Solving for biaxial strain in the (0001) plane: the density of states near the Fermi level of Ni2AsP (P-6m2)

For Ni2AsP (P-6m2), we search for the biaxial strain in the (0001) plane at which the density of states near the Fermi level equals 0.588 states/eV per atom within 0.005 states/eV per atom. All runs use PBEsol in VASP. The set of possible settings consists of 0, +1, +2 and +3 % and nothing in between.

A first run at 0 % returns 0.492 states/eV per atom. The first run uses the extreme setting and gives a value that is too low. Only settings on one side remain, so the search moves to +1 %, which gives 0.525 states/eV per atom. A linear estimate puts the target at about +2.9 %. The closest available setting is +3 %, which yields 0.588 states/eV per atom. The result meets the target 0.588 states/eV per atom within the tolerance, and we stop here after three runs.

All runs from the steps above appear below, in the order of calculation.

```
strain (%)  DOS within 0.2 eV of the Fermi level (states/eV per atom)
0                                                               0.492
1                                                               0.525
3                                                               0.588
```